This search goes through 12 crystals that contain lithium, one at a time, until one shows an elastic constant C11 of 69.7 GPa within 8.0 GPa. Method: PBEsol in VASP 6.6.1. Known volume per atom of the candidates, taken from earlier calculations:

```
candidate          structure  volume per atom (Å³)
Na3LiCl4               P-43m                 26.82
CaLi2PbO4              I-42m                 12.26
LiPd2Si              Heusler                 12.68
LiPd7                  Fm-3m                 14.22
NaLiAsPN4                I-4                 10.93
LiGa2Rh              Heusler                 13.43
LiPbBr3     cubic perovskite                 39.81
NaLiZn3Te4             P-43m                 27.08
LiRuN                 P6_3mc                 12.36
LiGa2Ag              Heusler                 15.72
Li2InCd              Heusler                 17.84
LiGaHg2Te4               I-4                 31.60
```

Among crystals that contain lithium, a larger volume per atom has mostly gone with a lower elastic constant C11 in earlier results, so that guides which candidate to try.

A first calculation for NaLiAsPN4 gives 235.3 GPa. Since the value is too high, NaLiZn3Te4 is tried next for its larger volume per atom of 27.08 Å³. It gives 54.8 GPa. A straight line through the last two results puts the target at a volume per atom of about 25.75 Å³. Of those left, Na3LiCl4 comes nearest (26.82 Å³) and gives 21.8 GPa. The result for Na3LiCl4 moved away from the target, against the rule of thumb, so the volume per atom is not all that counts. The search goes on. To raise the result, the next crystal has a smaller volume per atom: Li2InCd, at 17.84 Å³. Its calculation gives 48.7 GPa. Since the value is too low, LiGa2Ag is tried next for its smaller volume per atom of 15.72 Å³. It gives 68.1 GPa. This is the crystal sought, and the search ends.